The search looked for a net spin moment per atom of 0.382 μB, within 0.070 μB, among 15 films with (001) faces. Each candidate was calculated in turn in the unnamed plane-wave code at the PBEsol level.

Values of mean nearest-neighbour distance from earlier calculations were available for all candidates and are given below.

| candidate | crystal structure | film | mean nearest-neighbour distance (Å) |
|---|---|---|---|
| Nb2Cu3O8(001) | P-1 | 17.3 Å | 1.886 |
| FeCoMoB4(001) | – | 12 Å, Co at the surface | 1.924 |
| SrCoGe2O6(001) | C2/c | 5.3 Å | 1.828 |
| Al3Fe2(001) | I4/mmm | 14.2 Å | 2.415 |
| TiAlCo4Cu2(001) | – | 8 Å, Ti at the surface | 2.388 |
| Mn2Fe3(001) | C2/m | 13.3 Å | 2.387 |
| VCr2As2I2(001) | C2/m | 18.4 Å | 2.548 |
| Ti2CrN3(001) | Immm | 4.4 Å | 2.024 |
| Co3Ni2Pt(001) | I4_1/amd | 10.5 Å | 2.458 |
| HfVO4(001) | P2_1 | 14.9 Å | 1.959 |
| Co3Se4(001) | C2/m | 15.8 Å | 2.297 |
| FeGe(001) | P2_13 | 6.9 Å | 2.355 |
| GaMo4S8(001) | F-43m | 4.8 Å | 2.300 |
| CoCu(001) | P2/m | 6.1 Å | 2.408 |
| FeCo2(001) | Cmcm | 6.1 Å | 2.420 |

For films with (001) faces, earlier results indicated that the net spin moment per atom was mostly larger where the mean nearest-neighbour distance was larger. This rule guided the search. For the first candidate, FeCo2(001), the result was 1.970 μB. Too high. The search moved to a smaller mean nearest-neighbour distance and chose SrCoGe2O6(001), at 1.828 Å, which gave 0.300 μB. Drawing a straight line through the previous two results pointed to a mean nearest-neighbour distance of about 1.857 Å. Among those left, Nb2Cu3O8(001) (1.886 Å) was closest. Its result was 0.215 μB. Contrary to the rule of thumb, Nb2Cu3O8(001) gave a value further from the target. The mean nearest-neighbour distance alone did not decide the outcome. A candidate with a larger mean nearest-neighbour distance was needed because the result was too low. HfVO4(001), with 1.959 Å, gave 0.167 μB. The value for HfVO4(001) ran against the rule of thumb. The mean nearest-neighbour distance was therefore not the only factor. A candidate with a larger mean nearest-neighbour distance was needed because the result was too low. Ti2CrN3(001), with 2.024 Å, gave 0.372 μB. This crystal matched the target of 0.382 μB, and the search was ended after five runs.